# Matching a desired formation energy across crystals of space group P3m1 that contain boron

To find a crystal among 13 crystals of space group P3m1 that contain boron with a formation energy of -0.36 eV/atom (within 0.04 eV/atom), candidates were calculated one after another at the PBE level using GPAW.

Table entries below give the volume per atom of each candidate as known from earlier calculations.

| candidate | volume per atom (Å³) |
|---|---|
| InBP2 | 18.335 |
| AlIn2BN4 | 12.069 |
| B2SbN | 12.111 |
| Ga2BAs3 | 20.592 |
| TiNbB | 14.479 |
| GaBBi2 | 26.847 |
| CrW3B8 | 8.902 |
| B2SbAs | 16.065 |
| W3MoB8 | 9.219 |
| InBPN | 14.076 |
| AlGaBAs3 | 20.481 |
| YAl3B2N6 | 10.218 |
| GaBP2 | 16.296 |

In earlier results for crystals of space group P3m1 that contain boron, crystals with a larger volume per atom mostly had a higher formation energy as well, which guides the selection here.

For the first candidate, TiNbB, the calculation gives -0.25 eV/atom. The value lies above the target, and the next candidate, B2SbN, has a smaller volume per atom of 12.111 Å³. It yields 0.80 eV/atom. The value for B2SbN departs further from the target, against the expected trend, so the volume per atom is evidently not the only factor. As the result is too high, CrW3B8 was taken next because of its smaller volume per atom, 8.902 Å³, and it gives -0.36 eV/atom. The search therefore ends with this crystal, which is the one that was sought.